Calculations with PBEsol in Quantum ESPRESSO tell us at which strain along [001] under uniaxial stress the volume per atom of FeCoNiPt (Pmmm) equals 11.91 Å³ within 0.01 Å³. Only the settings -1.6, -0.8, 0, +0.8 and +1.6 % are available for a run, and the search stays within them.

The search begins at +0.8 %, which gives 11.94 Å³.

So far the value is too high. We know that stretching a crystal usually gives it more volume. This points to -0.8 % as the next setting, and it yields 11.88 Å³.

From a straight line through the last two points, the target lies at about 0.00 %. The nearest setting, 0 %, gives 11.91 Å³.

The search ends here, since the result matches 11.91 Å³ within the tolerance.